Setting the uniaxial stress of Cs2Pt3Se2S2 (Fmm2) through the strain along [100] under uniaxial stress

Which strain along [100] under uniaxial stress brings the uniaxial stress of Cs2Pt3Se2S2 (Fmm2) to −0.6 GPa? We accept anything within 0.1 GPa. To find out, we run PBEsol in the unnamed code. There are runs at -3, -1.5, +1.5 and +3 %. Those are the only settings we can use.

The first run is at +1.5 %. It gives 0.6 GPa. Right now we are too high. From physics, more stretching needs more tensile stress. So the next run should use −3 %. That run gives −1.2 GPa. A linear estimate from the last two points puts the target near −1.5 %. We run at −1.5 %, the closest available setting. That gives −0.6 GPa. This meets the target −0.6 GPa within the tolerance. No more runs are needed.